The goal is a mean nearest-neighbour distance of 2.28 Å, within 0.03 Å, found among 10 crystals of four elements. The mean nearest-neighbour distance of each candidate is calculated in turn with MACE-MPA-0 in MACE.

Already known for all candidates is the mean atomic mass, listed below.

```json
[
  {"candidate": "Mg3Cd3SeS5 (P31m)", "mean atomic mass (u)": 54.1},
  {"candidate": "Hf3Ti3Al2Pt (Amm2)", "mean atomic mass (u)": 103.1},
  {"candidate": "NaHgAs3O6 (R3)", "mean atomic mass (u)": 49.5},
  {"candidate": "ZrHf2CN2 (I4/mmm)", "mean atomic mass (u)": 81.4},
  {"candidate": "Ca8ZnCuO10 (R-3m)", "mean atomic mass (u)": 30.5},
  {"candidate": "CsAlSO (Imma)", "mean atomic mass (u)": 52.0},
  {"candidate": "AlBiSbAs (R3m)", "mean atomic mass (u)": 108.2},
  {"candidate": "Al2Ga2AsP3 (Pm)", "mean atomic mass (u)": 45.2},
  {"candidate": "GdGa3B4O12 (R32)", "mean atomic mass (u)": 30.1},
  {"candidate": "Al2GaP2N (P3m1)", "mean atomic mass (u)": 33.3}
]
```

For crystals of four elements, the mean atomic mass and the mean nearest-neighbour distance have mostly risen together in earlier results. So we pick candidates with that in mind.

The first candidate is Hf3Ti3Al2Pt. Its mean nearest-neighbour distance comes out at 2.74 Å. That is too high, so next is a crystal with a lower mean atomic mass. This is ZrHf2CN2, at 81.4 u, and it gives 2.26 Å. This crystal meets the target, and we stop.